This entry records a search among 12 crystals that contain lead for an effective hole mass of 1.831 mₑ, within 0.050 mₑ. I run r2SCAN in the unnamed code for one candidate at a time. From earlier calculations I already have the band gap for every candidate, listed below.

```
candidate      structure  band gap (eV)
CsRbPb2Br6        Pmn2_1          3.246
Ba2Ti3PbO9         P-3m1          2.162
PbSe           rock salt          0.665
CaWPb2O6            I4/m          2.420
CdPb2SeS2          P-3m1          0.908
SrHf2PbO6           Imm2          3.979
Mg2Pb2TeSe3         P3m1          1.696
WPbO4           I4_1/amd          4.018
Ba4ZrHf2PbO12     I4/mmm          3.034
Ca3PbF8           P4/mmm          5.016
Ti2SnPb3O9            Cm          2.626
Hg3PbSe4           P-43m          0.463
```

The choice is guided by earlier results for crystals that contain lead, where a larger band gap has mostly come with a larger effective hole mass.

The first candidate is CsRbPb2Br6, and its effective hole mass comes out as 1.514 mₑ.

Too low, so I move to a larger band gap and pick SrHf2PbO6 (3.979 eV). The result is 1.847 mₑ.

The result is close enough to 1.831 mₑ, which makes this the crystal I was after.